The task is to find which of 9 crystals of space group Cmm2 has a volume per atom of 13.85 Å³, within 0.50 Å³. The volume per atom is calculated with PET-OMAD-S in UPET, one candidate at a time. For every candidate the mean atomic mass is already known, and the table below lists it.

```
candidate      mean atomic mass (u)
AlGa3Sb2As2                    78.7
TaNb2WO8                       56.5
YNb5VSn6                      101.3
YNbV5Sn6                       88.4
TaNbW2Si8                      72.2
Y2ScAl2In3N8                   45.8
TiVSiGe                        49.9
Zn3CdTe2S2                     78.5
Zn6Cd2Te2SeS5                  69.5
```

For crystals of space group Cmm2, previous results indicate that the mean atomic mass and the volume per atom tend to rise together, those with a higher mean atomic mass mostly having a larger volume per atom. We use this to pick candidates.

First we calculate YNb5VSn6, which gives 20.35 Å³. To bring the value down, we move to a lower mean atomic mass and take AlGa3Sb2As2, at 78.7 u. The calculation gives 25.64 Å³. Against expectation, AlGa3Sb2As2 ends up further from the target. The mean atomic mass is a guide, not a law, and the search continues. To bring the value down, we move to a lower mean atomic mass and take Y2ScAl2In3N8, at 45.8 u. The calculation gives 11.93 Å³. By a linear estimate the target should lie at a mean atomic mass of about 50.4 u. No remaining candidate is closer than TiVSiGe, at 49.9 u, and its result is 14.08 Å³. Since the result is within the tolerance, the search has found its crystal.